### Finding the biaxial strain in the (0001) plane that gives SiGe (P3m1) the wanted mean nearest-neighbour distance

Calculations with LAMMPS 22 Jul 2025 at the Tersoff level are employed to determine the biaxial strain in the (0001) plane at which the mean nearest-neighbour distance of SiGe (P3m1) equals 2.4073 Å within 0.0006 Å. It should be kept in mind that the available settings are limited to 0, +1.5, +3 and +4.5 %.

Starting at 0 %, one obtains 2.3996 Å. The result so far was too low, and since stretching a crystal usually moves its atoms apart, the next run used +1.5 %, which gave 2.4035 Å. Drawing a straight line through the last two points suggests roughly +3.0 %, so the run is made at the nearest setting, +3 %, which yields 2.4073 Å. The result is therefore close enough to the target, and the search concluded after three runs.